Problem: at which biaxial strain in the (110) plane does the static permittivity of LiCl (rock salt) reach 10.4, to within 0.1? This is answered by calculations with PBEsol in VASP. Only -2, -1, 0, +1 and +2 % may be used as settings for the runs.

The first run, at 0 %, gives 11.4. The value is above the target. With a single run the direction is unknown, so we try -1 %, which gives 10.8. A linear estimate from the last two runs puts the target near -1.7 %. We take the closest setting, -2 %, and obtain 10.4. This falls within the tolerance, which ends the search.